Which number of layers gives As2Se3 (C2/m) a minimum direct gap of 0.93 eV, to within 0.01 eV? This is determined by calculations with PBE+D3(BJ) in the unnamed code. Runs are possible at 1, 2, 3 and 4 layers only.

Starting at 3 layers gives 0.74 eV.

The value is too low, and a single point gives no direction. A second run at 4 layers gives 0.72 eV.

Since the last step increased the distance to the target, the search turns to 2 layers. The result is 0.80 eV.

The change was in the right direction but too small. A run further on, at 1 layer, yields 0.93 eV.

This matches the target within tolerance. Four runs in total.